# Matching a prescribed band gap within a set of crystals of space group C2 that contain sulfur

Which of 10 crystals of space group C2 that contain sulfur has a band gap of 3.074 eV, within 0.100 eV? We calculate band gap for one candidate at a time, at the r2SCAN level with VASP. Prior to these calculations, the geometries were relaxed using PBEsol. The table below lists the known mean atomic mass of every candidate.

```json
[
  {"candidate": "SiSnS4", "mean atomic mass (u)": 45.8},
  {"candidate": "Ti2RuSeS2", "mean atomic mass (u)": 56.6},
  {"candidate": "Si2Se3S", "mean atomic mass (u)": 54.2},
  {"candidate": "Ti2GaSeS2", "mean atomic mass (u)": 51.4},
  {"candidate": "Zr2HfTiS4O4", "mean atomic mass (u)": 50.1},
  {"candidate": "In2Au2S3O3", "mean atomic mass (u)": 76.8},
  {"candidate": "Si2SeS3", "mean atomic mass (u)": 38.6},
  {"candidate": "Pb2TeS", "mean atomic mass (u)": 143.5},
  {"candidate": "Zr2HfTiS6O2", "mean atomic mass (u)": 52.8},
  {"candidate": "TiSn3Se2S6", "mean atomic mass (u)": 62.9}
]
```

The choice of candidates relies on a trend from earlier results for crystals of space group C2 that contain sulfur: a higher mean atomic mass mostly goes with a smaller band gap. For Ti2GaSeS2, the first candidate, the calculated band gap is 0.000 eV. Next is Si2SeS3, whose mean atomic mass of 38.6 u is lower. Its result is 3.073 eV. This identifies the crystal sought, which concludes the search.